Finding the share of F replaced by Cl that gives BiF3 (ReO3 type) a target mean nearest-neighbour distance

Here we search for the share of F replaced by Cl that brings the mean nearest-neighbour distance of BiF3 (ReO3 type) to 2.5356 Å within 0.0200 Å, using PBEsol in VASP 6.6.1. We can only run the calculation at the following settings: 0, 33.3, 66.7, 83.3 and 100 %.

At 0 %, the starting point, the result is 2.2582 Å. The first run used a setting at one end of the range, and its value came out too low. That leaves only settings on one side, so the next run uses 66.7 %, which gives 2.4675 Å.

The linear estimate from the two latest results is about 88 %. The closest setting to that is 83.3 %, which gives 2.5280 Å. This matches the target of 2.5356 Å within the tolerance, so the search stops after three runs.